Locating a crystal with a given defect formation energy among point defects in crystals that contain sulfur

For 14 point defects in crystals that contain sulfur, a defect formation energy of 3.6 eV is sought, within 0.2 eV. One candidate at a time is calculated, using PET-OMAD-S in UPET 0.3.1. Earlier calculations give the following values of maximum shift of a host atom for the candidates.

```
candidate   crystal structure                                            defect  max. shift of a host atom (Å)
Mg2Zn2SeS3               P3m1                      Se vacancy, cell of 31 atoms                           0.62
HfSnTe2S2                Imma                S-on-Sn antisite, cell of 24 atoms                           0.34
ZnCd5Se3S3               P3m1         S vacancy (site 1 of 3), cell of 47 atoms                           0.75
SnPbSeS                  Pmm2               Pb-on-Sn antisite, cell of 32 atoms                           0.17
PbS2                   I4/mcm                      Pb vacancy, cell of 23 atoms                           0.23
Hf3As2S3                P-62m                       S vacancy, cell of 23 atoms                           0.18
ZrSnSe2S2                  Cm                S-on-Sn antisite, cell of 24 atoms                           0.28
SiGeSe2S2                  C2                S-on-Se antisite, cell of 30 atoms                           0.08
ZnCdHg2S4                Amm2                 Cu interstitial, cell of 33 atoms                           0.98
Hf2SnS6                     –               Hf vacancy, sheet, cell of 26 atoms                           1.17
Ta3SnS6              P6_3/mcm                Sn-on-S antisite, cell of 40 atoms                           0.34
Ga2HgS4                   I-4                  H interstitial, cell of 36 atoms                           0.36
Zn6TeSeS4                P3m1         S vacancy (site 2 of 4), cell of 35 atoms                           0.76
Pb6SeS5                 P-3m1  Se-on-S antisite (site 2 of 3), cell of 36 atoms                           0.07
```

For point defects in crystals that contain sulfur, earlier results indicate that maximum shift of a host atom and defect formation energy mostly rise together. The candidates are chosen with this in mind.

First, the Se-on-S antisite in Pb6SeS5 is calculated. The result is 0.1 eV.

The value is too low. The next candidate, the Se vacancy in Mg2Zn2SeS3, has a larger maximum shift of a host atom (0.62 Å). For it, 3.6 eV is obtained.

This is the crystal that was looked for, and the search ends.